Here I try to find, out of 13 crystals of space group R3m, one whose mean nearest-neighbour distance is 2.09 Å within 0.03 Å. Each candidate is calculated separately with PBEsol in Quantum ESPRESSO 7.5.

The mean atomic mass of each candidate is already known and is listed below.

```
candidate   mean atomic mass (u)
MgAlInO4                    32.9
GaTlP2                      84.0
ZnCdTe2                    108.2
SrAg3AuSb2                 121.7
AlAuN2                      63.0
Zn5Se4S                     67.5
ZrSi3Ge2C2                  43.1
Zr2HfTiSe8                  86.7
MnCdTeSe                    93.5
AlGa4Sb3N2                  69.9
Si7Sn                       39.4
SrZrPt2Bi2                 164.5
LiCNO                       12.2
```

For crystals of space group R3m, a higher mean atomic mass has mostly gone with a larger mean nearest-neighbour distance in earlier results, and this guided my choice. The first candidate is Zr2HfTiSe8, with a mean nearest-neighbour distance of 2.63 Å. Too high, so next comes Si7Sn with a lower mean atomic mass of 39.4 u, giving 2.37 Å. The result is too high. I move to a lower mean atomic mass and try LiCNO (12.2 u), which gives 1.43 Å. A linear estimate from the last two results points to a mean atomic mass near 31.3 u. The closest remaining candidate is MgAlInO4, at 32.9 u, which gives 1.94 Å. I am ending the search without a match. From the results so far and the rule that guided the search, the crystal I want should have a mean atomic mass between 32.9 u and 39.4 u, but none of the untried candidates falls in that range. The closest result was that of MgAlInO4, at 1.94 Å.